At which biaxial strain in the (010) plane does the mean nearest-neighbour distance of Hf3Ni2Si3 (Cmcm) reach 2.476 Å, within 0.001 Å? I answer this question with SevenNet-0 calculations in SevenNet. I can only run the calculation at the following settings: -0.8, 0, +0.8 and +1.6 %.

I start with a run at +0.8 % and obtain 2.467 Å.

My result is too low at this point. Since stretching a crystal usually moves its atoms apart, the next setting should be +1.6 %. It gives 2.476 Å.

That meets the tolerance, and the search is complete.